**Finding a crystal with a set surface energy among films with (001) faces that contain aluminium**

To find which of 13 films with (001) faces that contain aluminium reaches a surface energy of 1.139 J/m² within 0.050 J/m², we ran PBEsol calculations in GPAW, one candidate at a time. The table below lists the mean nearest-neighbour distance of each candidate, taken from earlier calculations.

```
candidate      crystal structure    film  mean nearest-neighbour distance (Å)
AlN(001)               rock salt   6.1 Å                               2.0137
Sc2AlN3(001)                Immm   4.6 Å                               2.0834
Al2SiO5(001)                Cmcm   4.5 Å                               1.7475
ZnAl2(001)                  Immm  16.9 Å                               2.7626
Al4SiO8(001)                C2/m  14.8 Å                               1.7756
Al4Co(001)                  I4/m   3.8 Å                               2.5031
Al2GaAs3(001)               Immm   5.6 Å                               2.5945
AlCoRu(001)                 Cmcm   8.5 Å                               2.4181
Al12W(001)                  Im-3   3.8 Å                               2.6806
Al(001)                      fcc   4.0 Å                               2.8418
Al2Ga(001)                  C2/c  11.5 Å                               2.8503
TaNb2Al9(001)               Immm  17.2 Å                               2.6956
Al4Ga(001)                  C2/m  12.1 Å                               2.7433
```

We used a trend from earlier results for films with (001) faces that contain aluminium: those with a larger mean nearest-neighbour distance mostly have a lower surface energy.

1. The search began with TaNb2Al9(001). Its surface energy was 2.139 J/m².
2. Since the result was too high, we chose Al2Ga(001), with a larger mean nearest-neighbour distance (2.8503 Å). Its result was 0.859 J/m².
3. A linear estimate gave about 2.8165 Å for the mean nearest-neighbour distance. The closest candidate left was Al(001), with 2.8418 Å, and it came out at 1.163 J/m².

That matched the target of 1.139 J/m², and no further crystals were checked.